Picking a crystal from crystals that contain cadmium by its Debye temperature

Which of 11 crystals that contain cadmium has a Debye temperature of 260 K, within 10 K? To find out, the Debye temperature is calculated with PET-OMat-S in UPET, one candidate at a time.

What earlier calculations tell us about the volume per atom of the candidates is summarised in this table.

| candidate | volume per atom (Å³) |
|---|---|
| CdTe (R3m) | 36.38 |
| ZnCdHgSe3 (C222) | 27.97 |
| Mg2Cd2Te3S (Pmm2) | 32.37 |
| Mg2ZnCdO4 (R-3m) | 10.76 |
| CdPbSeS (Cm) | 30.43 |
| CdCo6Cu2Si3 (Cmmm) | 11.58 |
| Al9CdFeMo (P-6m2) | 16.85 |
| Cd5Se2S3 (I-4m2) | 27.60 |
| CdHg5Te6 (Pm) | 36.96 |
| Cd4TeSeS2 (Cm) | 29.47 |
| Mg3Zn2CdTe6 (P3m1) | 33.18 |

Earlier results for crystals that contain cadmium offer a useful guide: among them, a larger volume per atom mostly goes with a lower Debye temperature. That pattern shapes the choice of which candidate to try.

First in line is Mg2Cd2Te3S, with a calculated Debye temperature of 186 K.

The value lies below the target. A smaller volume per atom is needed, and ZnCdHgSe3, with 27.97 Å³, gives 190 K.

The result falls short, which calls for a crystal with a smaller volume per atom. The choice falls on Cd5Se2S3, at 27.60 Å³, and the calculation gives 205 K.

Being too low, the result points towards a smaller volume per atom, so CdCo6Cu2Si3 is tried next. Its volume per atom is 11.58 Å³, and it yields 472 K.

Since the value is above the target, the search moves to a crystal with a larger volume per atom, namely Al9CdFeMo (16.85 Å³), which gives 265 K.

That falls inside the tolerance, so this is the crystal the search set out to find.